## Reaching a target lattice parameter c in Sr2HfNbO6 (P4/mmm) by varying the pressure

To find the pressure at which Sr2HfNbO6 (P4/mmm) has a lattice parameter c of 8.043 Å, within 0.006 Å, a series of r2SCAN calculations was run in the unnamed plane-wave code. Only the settings 0, 3, 6 and 9 GPa were available for the runs.

The search begins at 0 GPa, with a result of 8.169 Å. At this point the result is too high. It is known that pressure usually shortens the lattice parameters. This points the search toward 6 GPa, where the value is 8.083 Å. From the last two runs, a linear estimate puts the target at about 8.8 GPa. The closest setting available is 9 GPa, and there the result is 8.044 Å. This meets the target of 8.043 Å within the tolerance, so the search stops after three runs.